Finding a crystal with a chosen formation energy among crystals of space group Cmcm

We have 13 crystals of space group Cmcm and want one with a formation energy of −0.99 eV/atom, give or take 0.10 eV/atom. The formation energy is calculated with SevenNet-0, using SevenNet, for one crystal at a time. For each candidate, the mean nearest-neighbour distance is known from previous calculations. We list these values first.

```
candidate  mean nearest-neighbour distance (Å)
K2AgBi                                    3.25
NaH2ClO                                   1.51
BaFe2S3                                   2.35
CaCu2Sn2                                  2.71
TiSi2                                     2.51
LaCN2F                                    1.76
ZrSi2                                     2.58
Y3TaO7                                    2.11
HgPbO3                                    2.24
Ti2AlO5                                   1.90
ThKCuS3                                   2.58
ScCN2F                                    1.56
LiH2ClO                                   1.44
```

We can use what is known about crystals of space group Cmcm. In earlier results, those with a larger mean nearest-neighbour distance mostly had a higher formation energy, and we choose the next candidate accordingly.

The first candidate is ScCN2F, and its formation energy comes out as −1.56 eV/atom.

The result is below the target, so the next candidate should have a larger mean nearest-neighbour distance. We take Ti2AlO5, whose mean nearest-neighbour distance is 1.90 Å, and get −3.02 eV/atom.

The result for Ti2AlO5 moved away from the target, against the rule of thumb. So mean nearest-neighbour distance is not all that counts, and we carry on with the search. To bring the result up, we pick a crystal with a larger mean nearest-neighbour distance, namely K2AgBi at 3.25 Å. The calculation gives −0.36 eV/atom.

The result is above the target, so the next candidate should have a smaller mean nearest-neighbour distance. We take CaCu2Sn2, whose mean nearest-neighbour distance is 2.71 Å, and get −0.31 eV/atom.

With CaCu2Sn2, the result moved away from the target although the mean nearest-neighbour distance pointed the other way. We take this into account and go on. To bring the result down, we pick a crystal with a smaller mean nearest-neighbour distance, namely BaFe2S3 at 2.35 Å. The calculation gives −1.03 eV/atom.

This crystal meets the target of −0.99 eV/atom within the tolerance, so it is the one we were looking for. The search took five runs.